The pressure at which Ba2SiO4 (Pnma) reaches a desired lattice parameter a

We look for the pressure that brings the lattice parameter a of Ba2SiO4 (Pnma) to 7.423 Å, within 0.006 Å, using PBEsol calculations in Quantum ESPRESSO. Only the settings 0, 2, 4 and 8 GPa are available for calculation.

At 0 GPa, the calculation returns 7.488 Å. So far the result is too high, and physics points the way: pressure usually shortens the lattice parameters. The search therefore tries 4 GPa and obtains 7.421 Å. That is within the tolerance, so the search stops here. An interpolation between the runs places exactly 7.423 Å near 3.88 GPa.